Dependence of the mean nearest-neighbour distance of Al4C3 (R-3m) on strain along [0001] under uniaxial stress, with a search for a set value

For Al4C3 (R-3m), the strain along [0001] under uniaxial stress is sought at which the mean nearest-neighbour distance comes to 1.976 Å, with a tolerance of 0.001 Å. Each run uses r2SCAN as implemented in VASP 6.6.1. The available runs are restricted to the settings 0, +0.8, +1.6 and +2.4 %.

The first run, at 0 %, gives 1.961 Å. As the current value is too low and stretching a crystal usually moves its atoms apart, the search moves to +1.6 %. The result there is 1.974 Å. The direction of the last step was correct, but the target was not reached. Continuing to +2.4 % gives 1.980 Å. The results for +1.6 % and +2.4 % enclose the target of 1.976 Å, but both miss it by more than the tolerance, and no other setting lies between them. The best available result is 1.974 Å, for +1.6 %. A linear estimate puts the target at about +1.87 %.